### The thickness of a film with (110) faces at which InAgSe2 (I-42d) reaches a set minimum direct gap

Runs with WC in PySCF 2.15.1 are used to find the thickness of a film with (110) faces at which InAgSe2 (I-42d) reaches a minimum direct gap of 1.397 eV. A deviation of up to 0.050 eV is accepted. Atomic positions and cells were relaxed beforehand with r2SCAN. Calculations are available only at 4.3, 6.4, 8.6 and 10.7 Å.

The starting point is 8.6 Å. There the value is 1.072 eV. This value is too low. One run does not show which way to go. A second run is therefore made at 6.4 Å. It gives 1.391 eV. This value is close enough to the target. The search is complete.